This search covers 15 crystals that contain copper, and the aim is a density of 8.16 g/cm³ within 0.20 g/cm³. Candidates are calculated one by one with PBEsol in VASP 6.6.1.

Already known for all candidates, the mean atomic mass is listed below.

```
candidate,structure,mean atomic mass (u)
In2CuAuSn4,P-3m1,120.62
Al5Cu,Pmmn,33.08
TaCuS3,Amm2,68.14
CrCuSO,Pm,40.90
CuPtSeO,R3m,88.40
K2NbCuO4,P-6m2,37.33
FeCu3Se4,P-43m,70.30
CuSeCN,R3m,42.13
Al4CuAgPt2,Cmmm,83.69
In4Cu,C2/m,104.57
Zr5CuSn3,P6_3/mcm,97.31
Zn2GaCuSe4,R3m,72.49
NiCuSbAs,P3m1,79.73
GaCuS2,Amm2,49.35
NbCuO3,R3c,40.89
```

Guiding the choice is a trend seen in earlier results for crystals that contain copper, where a higher mean atomic mass mostly goes with a higher density.

For NbCuO3, the first candidate, the density comes out as 6.21 g/cm³.

This is too low, so a crystal with a higher mean atomic mass is next: TaCuS3, with 68.14 u. It gives 6.57 g/cm³.

Too low. Next comes CuPtSeO, whose mean atomic mass is higher, at 88.40 u, and its result is 10.50 g/cm³.

The last two results, joined by a straight line, point to a mean atomic mass near 76.34 u. Next is NiCuSbAs, whose mean atomic mass of 79.73 u is closest, and it gives 8.09 g/cm³.

This crystal is the one the search was looking for, found after four runs.